The task is to find the pressure at which La2TeS2 (I4/mmm) has a lattice parameter a of 4.467 Å, within 0.010 Å. The calculations use PET-OMat-S in UPET. Results can be obtained at 0, 2, 4 and 6 GPa only.

The search begins at 6 GPa, which gives 4.446 Å. So far the value is too low. It is known that pressure usually shortens the lattice parameters. This points to 4 GPa as the next setting. The result is 4.496 Å. Neither 4 GPa nor 6 GPa gives a result within the tolerance. They are neighbours, and 4.467 Å lies between their results. The nearest is 6 GPa, with 4.446 Å. A straight line between the two reaches the target at about 5.2 GPa.